## HfZnO3 (R32): finding the strain along [0001] under uniaxial stress that gives a chosen volume per atom

Goal: find the strain along [0001] under uniaxial stress at which HfZnO3 (R32) has a volume per atom of 11.704 Å³ (±0.006 Å³). All runs used PBEsol in GPAW. Runs are only available at 0, +0.75, +1.5 and +2.25 %.

The first run, at 0 %, gives 11.582 Å³. The value is too low, and since stretching a crystal usually gives it more volume, the next run uses +1.5 %. It gives 11.663 Å³. A linear estimate from the last two runs points to about +2.26 %, so I ran the nearest setting, +2.25 %: 11.704 Å³. Close enough to 11.704 Å³, so that ends the search after three runs.